At which biaxial strain in the (0001) plane does the in-plane stress of AlCuO2 (R-3m) come to −2.8 GPa, within 0.6 GPa? This is answered with calculations using WC in SIESTA 5.4.2. The choice is limited to -1.6, -0.8, +0.8 and +1.6 %, because runs were possible only at these settings.

At −1.6 %, the first calculation gives −6.1 GPa. Up to this point the value was too low. It is known that more stretching needs more tensile stress, so the search moved to −0.8 % and obtained −2.9 GPa. The result lies close enough to −2.8 GPa to count as a match, and the search stopped here.